## Search for a given mean nearest-neighbour distance among crystals that contain antimony

The aim is to identify, among 10 crystals that contain antimony, a crystal whose mean nearest-neighbour distance is 2.1888 Å within 0.0400 Å. Calculations with PBE+D3(BJ) in CP2K 2026.2 are performed on one candidate at a time. The candidates and their known values of the mean atomic mass are presented in the following table.

\begin{tabular}{lrr}
\hline
candidate & structure & mean atomic mass (u) \\
\hline
AlIn2SbP2 & P3m1 & 73 \\
Al4SbAs2P & Pm & 51 \\
GaIn2Sb2As & P3m1 & 103 \\
InBSbN & R3m & 65 \\
AlInSbN & P3m1 & 69 \\
AlBSbN & R3m & 43 \\
CsSb4F13 & I-4 & 48 \\
BiSbTe3 & R3m & 143 \\
B4Sb3As & Amm2 & 60 \\
Ba3SbN & Pm-3m & 110 \\
\hline
\end{tabular}

In crystals that contain antimony, a higher mean atomic mass has usually been associated with a larger mean nearest-neighbour distance. This observation, limited to crystals that contain antimony, guides the order in which candidates are examined.

The initial candidate, AlBSbN, gives a value of 1.8491 Å. Since the value falls short of the target, the search turns to a crystal with a higher mean atomic mass, namely AlInSbN (69 u). The result is 2.1618 Å. With this value the search is complete, as this crystal meets the requirement.